At which biaxial strain in the (10-10) plane does the mean nearest-neighbour distance of WMoN2 (P3m1) reach 1.9817 Å, within 0.0030 Å? Calculations with PBE in VASP 6.6.1 are used to answer this. Calculations are available at -2, -1, 0, +1 and +2 % and at no other settings.

Starting at 0 % gives a value of 1.9953 Å. So far the result is too high. It is known that stretching a crystal usually moves its atoms apart, and this points the search toward -2 %. The value there is 1.9716 Å. A straight line through the last two runs reaches the target at about -1.1 %. The nearest available setting is -1 %, which gives 1.9814 Å. With this result inside the tolerance, the search stops here, having taken three runs.

All runs described above are collected in the following table, in the order in which they were carried out.

| strain (%) | mean nearest-neighbour distance (Å) |
|---|---|
| 0 | 1.9953 |
| -2 | 1.9716 |
| -1 | 1.9814 |